## Biaxial strain in the (0001) plane required for a chosen volume per atom in Al3InO6 (R3)

The aim is to find the biaxial strain in the (0001) plane at which Al3InO6 (R3) has a volume per atom of 9.187 Å³ to within 0.030 Å³, using PBEsol in ABINIT. We can carry out calculations at -2, -1, 0, +1 and +2 %, and at no other settings.

A first calculation at 0 % yields 9.450 Å³.
The current value is too high. As stretching a crystal usually gives it more volume, −2 % is the sensible next step, and it gives 9.191 Å³.
That is within the tolerance of the target, so the search stops here.